Worked solution: matching the mean nearest-neighbour distance of GaBi (zinc blende) by choice of biaxial strain in the (110) plane

I search for the biaxial strain in the (110) plane at which the mean nearest-neighbour distance of GaBi (zinc blende) comes to 2.7158 Å, accepting a deviation of 0.0030 Å. Each run is a PET-MAD-S 1.6 calculation in UPET 0.3.1. The settings available to me are -3, -2, -1 and 0 %, and nothing in between.

Starting at 0 %, I get 2.7521 Å. -2 % is the next setting I try, because the value is too high and stretching a crystal usually moves its atoms apart. It yields 2.7147 Å. That is close enough to the target of 2.7158 Å, and I stop. For exactly 2.7158 Å, interpolation between my runs gives about -1.94 %.